The search looks among 8 crystals of space group Cmcm that contain oxygen for one with a density of 5.7 g/cm³, to within 0.1 g/cm³. Candidates are calculated one after the other with r2SCAN in VASP 6.6.1. For each candidate, the mean atomic mass is already known:

```
candidate  mean atomic mass (u)
VPO4                       24.3
CrNO4                      21.7
CrPO4                      24.5
CrSbO4                     39.6
Hf3N2O3                    76.4
ScVO4                      26.6
CrAsO4                     31.8
Ag2SiO3                    48.6
```

Earlier results for crystals of space group Cmcm that contain oxygen show that those with a higher mean atomic mass mostly have a higher density. This guides the choice of the next candidate.

Starting with Hf3N2O3, the density comes out at 9.2 g/cm³.

Since the value is too high, the search turns to a lower mean atomic mass, choosing Ag2SiO3 (48.6 u). It gives 5.7 g/cm³.

Since the value is within the tolerance, this crystal is the answer, and no further crystals need to be checked.